Among 13 crystals of space group P6/mmm, which one comes to a density of 10.1 g/cm³, within 0.2 g/cm³? To find out, PBE calculations are run in GPAW 26.7.0, one crystal at a time.

Each candidate's mean atomic mass is known beforehand:

\begin{tabular}{lr}
\hline
candidate & mean atomic mass (u) \\
\hline
ZrBe5 & 22.7 \\
NbB2 & 38.2 \\
HfGa2 & 106.0 \\
SrScCu10 & 64.0 \\
Li2Ag & 40.6 \\
BaAs2 & 95.7 \\
NaZn3Al & 49.2 \\
TaB2 & 67.5 \\
VP2 & 37.6 \\
VB2 & 24.2 \\
TiGa2 & 62.4 \\
ScMn6Ge2Sn4 & 76.5 \\
MnB2 & 25.5 \\
\hline
\end{tabular}

In previous results for crystals of space group P6/mmm, the density is mostly higher when the mean atomic mass is higher. That trend guides which candidate to try.

We start with VP2. Its density comes out as 4.7 g/cm³.

The result is too low. We move to a crystal with a higher mean atomic mass, BaAs2 (95.7 u), which gives 5.5 g/cm³.

Too low, so a higher mean atomic mass is wanted next. HfGa2, with 106.0 u, gives 10.0 g/cm³.

That matches the target 10.1 g/cm³ within the tolerance, and the search ends after three runs.